Using VASP 6.6.1 with PBE, we search for the share of P replaced by As giving GaP (zinc blende) a density of 4.6 g/cm³, within 0.1 g/cm³. Runs can only be done at 0, 25, 50, 75 and 100 %.

First, at 0 %: 4.0 g/cm³. Because the first run already sat at one end of the range and came out too low, the search can only move to one side. With 25 %, the result is 4.3 g/cm³. Next, a linear estimate: about 50 %. The nearest available setting is 50 %, and it gives 4.6 g/cm³. Since this falls within the tolerance, no further run is needed.